Finding the pressure that gives Mo4Se7S (Cm) a chosen mean nearest-neighbour distance

At which pressure does the mean nearest-neighbour distance of Mo4Se7S (Cm) reach 2.4669 Å, within 0.0007 Å? Calculations with PET-OMAD-S+D3(BJ) in UPET answer this. Calculations are available only at 0, 1, 2, 3 and 4 GPa.

A first calculation at 0 GPa yields 2.4703 Å.
So far the value was too high. The search moved to 2 GPa because pressure usually brings the atoms closer together. This run gave 2.4629 Å.
A straight line through the last two runs reaches the target at about 0.9 GPa. The nearest available setting is 1 GPa. It gives 2.4665 Å.
The value is within the tolerance of the target, so the search stopped.